# Determination of the thickness of a film with (11-20) faces at which InBPN (R3m) attains a specified ionisation energy

The thickness of a film with (11-20) faces at which the ionisation energy of InBPN (R3m) reaches 5.129 eV, within 0.010 eV, is sought. It is determined by calculations with HSE06 in VASP 6.6.1. The crystal structures were relaxed beforehand with PBE. The available settings are restricted to 5.1, 6.8, 8.5 and 10.2 Å.

The search is begun at 8.5 Å, where 5.216 eV is found.

As the result is too high and a single run does not indicate the direction, a second calculation is performed at 10.2 Å, yielding 5.131 eV.

The target of 5.129 eV is thus reached within the tolerance, and the search ends here.